## Selecting one of the crystals of space group Cm by its minimum optical phonon frequency

Which of 10 crystals of space group Cm has a minimum optical phonon frequency of 113.8 cm⁻¹, within 3.0 cm⁻¹? The minimum optical phonon frequency is calculated for one candidate at a time, with SevenNet-0 in SevenNet.

The table lists the candidates with their bulk modulus. The values come from earlier calculations.

```
candidate   bulk modulus (GPa)
Sc2Ge2Te5                   35
K3TaNb2O9                  119
Si5Ge3SnC3                  99
Y3Sc2GaN6                  164
AlIn5P6                     59
TiSiN2O                    121
Al3SbAsP                    70
NbSi7C8                    195
CaMg2CdTe4                  35
NaMn2HO5                    50
```

For crystals of space group Cm, earlier results link a higher bulk modulus with a higher minimum optical phonon frequency in most cases. The choice of the next candidate followed this rule.

The first calculation, for Sc2Ge2Te5, gives 31.6 cm⁻¹. The result is too low. The next crystal, Y3Sc2GaN6, has a higher bulk modulus of 164 GPa. It yields 47.3 cm⁻¹. This falls short of the target. NbSi7C8 is chosen next, since its bulk modulus of 195 GPa is higher. The result is 112.1 cm⁻¹. The crystal meets the condition. The search took three runs.